To find the strain along [100] under uniaxial stress at which the density of Sr2ScNbO6 (I4/m) comes to 4.981 g/cm³ (within 0.006 g/cm³), I ran LAK calculations in VASP. Runs were only possible at -1.5, 0, +1.5 and +3 %, so the answer is limited to those points.

A first run at +1.5 % yields 5.018 g/cm³. Here the physics helps: stretching a crystal usually lowers its density. With the current value too high, the search moves to +3 %, giving 4.978 g/cm³. That is within tolerance of the target, so the search stops here.